For Si2GeN4 (P2_1/m), the question was which strain along [001] under uniaxial stress would bring the minimum direct gap to 3.82 eV, within 0.02 eV. Runs with GFN1-xTB in tblite were made to settle it. Calculations were limited to the settings 0, +0.8, +1.6 and +2.4 %.

A first run was made at 0 %. It gave 3.88 eV. With the first run at the end of the available range and its result too high, every remaining candidate lay on one side. We took +0.8 % next and obtained 3.81 eV. This was within the tolerance of the target, and the search ended after two runs.